The aim of this series of runs is to find the strain along [11-20] under uniaxial stress at which the band gap of MgZnCd2S4 (P3m1) reaches 2.081 eV, within 0.007 eV. Each run is an r2SCAN+D3(BJ) calculation in VASP. The geometries come from an earlier relaxation with PBEsol and were kept as they were for the present calculations. Calculations in this data set can be run only at -3.6, -2.4, -1.2 and 0 %, and no intermediate settings are available.

At 0 %, the starting point, the calculation yields 2.158 eV. The search began at one end of the settings, where the result turned out too high. Only one direction was left open after that, and the following run, at -1.2 %, gave 2.120 eV. Drawing a straight line through the two most recent results puts the target at about -2.4 %. The closest setting that can be used is -2.4 %, which gives 2.077 eV. As this lies within the tolerance of the target, the search ended at this point.